### Selection by energy above the bulk within sheets that contain selenium

Which of 10 sheets that contain selenium has an energy above the bulk of 0.38 J/m², to within 0.01 J/m²? To answer this, candidates are calculated one after another with optB88-vdW, using CP2K. The mean nearest-neighbour distance of each candidate is known from earlier calculations and is listed below.

```
candidate           form  mean nearest-neighbour distance (Å)
PtSeS           3 layers                                2.473
Mo2SeS3         2 layers                                2.451
ZrHfTe2Se2  single layer                                2.762
Ge2SeS      single layer                                2.503
HfWSe4          2 layers                                2.603
Hf3Se5S         2 layers                                2.625
HfTaSe2S2   single layer                                2.538
PtSe2           2 layers                                2.546
WMoSe4      single layer                                2.573
HfSnSe2S2   single layer                                2.580
```

Among sheets that contain selenium, earlier results indicate that a larger mean nearest-neighbour distance mostly goes with a lower energy above the bulk. The selection of candidates is guided accordingly. The search started from PtSe2, for which the calculated energy above the bulk is 0.44 J/m². Because the result is too high, a candidate with a larger mean nearest-neighbour distance followed, namely Hf3Se5S with 2.625 Å. The calculated value is 0.38 J/m². As this agrees with the target of 0.38 J/m², the crystal in question is the one sought, found after two runs.